The question is at which biaxial strain in the (010) plane the mean nearest-neighbour distance of Si4Ge11Sn (Pm) reaches 2.408 Å, within 0.002 Å. I answered it with r2SCAN calculations in GPAW 26.7.0. The available settings for runs are -1, 0, +1 and +2 %, and no others.

Starting at 0 % gives 2.422 Å.

The value so far is too high. Since stretching a crystal usually moves its atoms apart, the next run was -1 %, which gave 2.407 Å.

That is within the tolerance of the target, so the search ends here.

Between the runs, interpolation gives 2.408 Å at about -0.93 %.